Crystals that contain copper: screening for a target elastic constant C12

Target for this search: an elastic constant C12 of 208 GPa, within 4 GPa, among 11 crystals that contain copper. The candidates are calculated one by one with PET-MAD-S 1.6 in UPET. The formation energy of each candidate is known from earlier calculations and is listed below.

```
candidate	structure	formation energy (eV/atom)
TiCu4Ir	F-43m	-0.21
Cu2SeS	P3m1	-0.24
CuBiBr4	R-3m	-0.52
CsTiCuN2	P-4m2	-0.67
AlCuTe2	R-3m	-0.20
Nb4Cu3	P6/mmm	0.03
MgCuP	P4/nmm	-0.50
TaCu5	P6_322	0.16
Al3Cu	Cu3Au type	-0.06
Cu2RuMo	P4/mmm	0.34
AlCu2Ag	P-3m1	0.00
```

Earlier results for crystals that contain copper show that those with a higher formation energy mostly have a higher elastic constant C12. This trend guides the choice of candidates here. For Al3Cu, the first candidate, the calculation gave 64 GPa. The value lies below the target. The next calculation was for Cu2RuMo, which has a higher formation energy (0.34 eV/atom), and the result was 206 GPa. Cu2RuMo meets the target of 208 GPa, with 206 GPa. The search took two runs.